Calculations (PBE+D3(BJ), GPAW 26.7.0) are used to find at which biaxial strain in the (0001) plane the volume per atom of TaWSe3S (P3m1) equals 20.16 Å³, to within 0.04 Å³. The available settings are limited to 0, +0.75, +1.5 and +2.25 %.

The search begins at 0 %, which gives 19.90 Å³. Because stretching a crystal usually gives it more volume, and the value obtained so far is too low, the search was moved to +1.5 %. This run gave 20.41 Å³.

The last two runs, joined by a straight line, put the target near +0.76 %. At +0.75 %, the nearest available setting, 20.16 Å³ is obtained. The value is within the tolerance, and the search was stopped here, after three runs.